We have 12 crystals that contain gallium. We want one with a minimum direct gap of 2.284 eV, give or take 0.200 eV. Each candidate is calculated separately with LAK in VASP 6.6.1. The structures used here were not relaxed with the same method. They were relaxed beforehand with PBE. Each candidate has a known mean atomic mass. The following table lists them.

```json
[
  {"candidate": "GaN (zinc blende)", "mean atomic mass (u)": 42},
  {"candidate": "AlGaIn2P4 (Fmm2)", "mean atomic mass (u)": 56},
  {"candidate": "Ga2O3 (R-3c)", "mean atomic mass (u)": 37},
  {"candidate": "Sc2GaInN4 (R3m)", "mean atomic mass (u)": 41},
  {"candidate": "AlGa2InSb4 (Pmm2)", "mean atomic mass (u)": 96},
  {"candidate": "Al2GaBN4 (Pm)", "mean atomic mass (u)": 24},
  {"candidate": "Lu3GaO6 (R3)", "mean atomic mass (u)": 69},
  {"candidate": "GaInP2 (Pmc2_1)", "mean atomic mass (u)": 62},
  {"candidate": "Al2GaSb2As (P3m1)", "mean atomic mass (u)": 74},
  {"candidate": "AlGa2Sb3 (P6_3mc)", "mean atomic mass (u)": 89},
  {"candidate": "Ga5As4P (R3m)", "mean atomic mass (u)": 68},
  {"candidate": "Ga4InAs5 (R3m)", "mean atomic mass (u)": 77}
]
```

The mean atomic mass is a good guide here. For crystals that contain gallium, earlier results show that a higher mean atomic mass mostly means a smaller minimum direct gap. We choose candidates with this in mind.

We start with Al2GaBN4. The calculation gives 4.451 eV. The result is above what we want. We turn to AlGaIn2P4, which has a higher mean atomic mass of 56 u. Its calculation gives 2.191 eV. This is the crystal we were looking for. The search stops here.